At which biaxial strain in the (0001) plane does CuScO2 (P6_3/mmc) reach a volume per atom of 12.52 Å³, within 0.03 Å³? We answer that by running rigid-ion Morse calculations in LAMMPS. The runs are limited to -3, -2, -1 and 0 %, with nothing in between.

First try: 0 %, which gives 12.72 Å³. The value so far is too high, and we know that stretching a crystal usually gives it more volume. That points us to -1 %, which gives 12.51 Å³. That lands inside the tolerance around the target of 12.52 Å³, so we stop. Interpolated between the runs, the setting for exactly 12.52 Å³ would be around -0.95 %.